Using PBEsol in VASP 6.6.1, calculate the ionisation energy of 10 films that contain phosphorus one by one until one comes to 5.636 eV within 0.050 eV.

The candidates and their band gaps, known from earlier runs:

| candidate | crystal structure | film | band gap (eV) |
|---|---|---|---|
| LiZnPS4(100) | I-4 | 8.6 Å | 2.636 |
| Al2In3As2P3(11-20) | R3m | 8.2 Å | 1.243 |
| ScAlP2(11-20) | P3m1 | 8.0 Å | 1.358 |
| Al5As4P(010) | Cm | 6.0 Å | 0.259 |
| NaPF6(001) | Fm-3m | 11.7 Å | 7.142 |
| CaZn2P2(11-20) | P-3m1 | 8.0 Å | 1.226 |
| GaAlP2(11-20) | P3m1 | 9.6 Å | 1.569 |
| ZnSnP2(110) | I-42d | 8.0 Å | 0.628 |
| Ga2PN(11-20) | R3m | 5.3 Å | 0.678 |
| GaIn2P3(010) | Imm2 | 6.1 Å | 0.518 |

Guide for the search: among films that contain phosphorus, the band gap and the ionisation energy have mostly risen together in earlier results, a larger band gap going with a higher ionisation energy.

Run 1: Al2In3As2P3(11-20), with an ionisation energy of 5.322 eV. The value is too low, so the next pick has a larger band gap. GaAlP2(11-20), with 1.569 eV, gives 5.628 eV. Match found: this is the crystal that was looked for. Search closed.